## Search over thickness of a film with (100) faces for a target mean nearest-neighbour distance in Ni5Pd (C2/m)

The aim here is to find the thickness of a film with (100) faces at which Ni5Pd (C2/m) has a mean nearest-neighbour distance of 2.4176 Å, within 0.0030 Å. The mean nearest-neighbour distance was calculated with PBEsol in the unnamed code. The setting can take only the values 3.8, 7.5, 11.3 and 15.1 Å, and no other values were available for the calculations.

At 3.8 Å, the first calculation yields 2.3582 Å.
Because the first run was made at an extreme setting and its value came out too low, the search can move in one direction only. With 7.5 Å, the result is 2.3900 Å.
This moved toward the target but fell short of it. Going further, to 11.3 Å, gives 2.4068 Å.
Moving in the same direction, but further, to 15.1 Å, gives 2.4186 Å.
This value is close enough to the target of 2.4176 Å, and no further runs are needed.